Calculations with PET-OMat-S in UPET 0.3.1 are used to determine the share of Bi replaced by Sb at which the mean nearest-neighbour distance of GaInBiAs (R3m) comes to 2.6135 Å, within a tolerance of 0.0010 Å. A run is possible at each of 0, 25, 50, 75 and 100 %, and these are the only settings we can use.

At 75 %, the initial run gives a value of 2.5928 Å.

The result is too low, but a single run leaves the direction open. A second calculation at 25 % gives 2.6048 Å.

That step was in the right direction but too small, and a run further along at 0 % yields 2.6136 Å.

Since this is within the tolerance, no further runs are needed, and the search ends after three runs.

An interpolation between the runs places the setting for exactly 2.6135 Å at about 0.3 %.

The table below lists all of the runs described above, in the order in which they were made.

| share replaced (%) | mean nearest-neighbour distance (Å) |
|---|---|
| 75 | 2.5928 |
| 25 | 2.6048 |
| 0 | 2.6136 |